## Finding a target effective electron mass among crystals that contain silver

The task is to find, among 14 crystals that contain silver, one with an effective electron mass of 0.60 mₑ, to within 0.02 mₑ. Each candidate is calculated separately with PBEsol in SIESTA 5.4.2. Values of the band gap for all candidates, known from earlier calculations, are given here.

```
candidate,structure,band gap (eV)
LiGa2AgSe4,I-4,1.261
CaAgPO4,Cmcm,2.005
TaNbAg2O6,R-3,1.333
CdAg2SiS4,I-42m,1.111
LiTa2AgO6,R32,1.944
KLi4Ag3S4,P-43m,1.047
Ag2WO4,spinel,1.490
BaHfAg2O4,C2/m,2.067
Ag2SnCl6,Fm-3m,1.455
Na2Li2AgBr2Cl3,Imm2,2.987
Ag3PS4,Pmn2_1,1.248
CuAgCl2,P-4m2,0.562
Li2AgCl3,Immm,2.691
LaTa2AgO7,P4/mmm,1.792
```

To choose among the candidates, we use what earlier results for crystals that contain silver show: a larger band gap mostly comes with a larger effective electron mass.

For Ag2SnCl6, the first candidate, the calculated effective electron mass is 0.51 mₑ. Because this is too low, we try LaTa2AgO7, which has a larger band gap (1.792 eV), and obtain 0.60 mₑ. This is close enough to 0.60 mₑ, so this crystal is the answer to the search.